The goal is an ionisation energy of 7.42 eV, within 0.10 eV, among 14 films with (001) faces. We calculate candidates one by one with r2SCAN+rVV10 in VASP 6.6.1. The crystal structures used here are relaxed beforehand with PBEsol. Earlier calculations give the band gap for every candidate, as the following table shows.

| candidate | crystal structure | film | band gap (eV) |
|---|---|---|---|
| LaTaO4(001) | P2_1/c | 11.5 Å | 4.3 |
| BaLaYHfO6(001) | – | 9 Å, Y at the surface | 3.7 |
| PbSe(001) | rock salt | 9.2 Å | 1.0 |
| LiAgCl2(001) | – | 11 Å, Li at the surface | 2.6 |
| RbSO2F(001) | P2_1/m | 6.8 Å | 4.9 |
| PbGeO3(001) | C2/m | 20.1 Å | 1.5 |
| LuNbO4(001) | P2/c | 10.4 Å | 3.8 |
| TiO2(001) | I4_1/amd | 12.0 Å | 1.7 |
| Zr3Hf3Se4O8(001) | – | 8 Å, Se at the surface | 1.9 |
| PbS(001) | rock salt | 17.7 Å | 1.2 |
| HfO2(001) | P2_1/c | 10.3 Å | 4.2 |
| MgZnO2(001) | I4_1/amd | 10.6 Å | 1.9 |
| TaSeN(001) | P2_1/c | 5.6 Å | 0.5 |
| NaAgCl2(001) | – | 11 Å, Na at the surface | 2.3 |

Among films with (001) faces, a larger band gap mostly goes with a higher ionisation energy, according to earlier results. This guides which candidate we try.

We start with PbGeO3(001), which gives 5.54 eV. We need a higher result, so we take HfO2(001), with a larger band gap of 4.2 eV. The calculation gives 7.44 eV. That makes this crystal the one we want, and we stop here.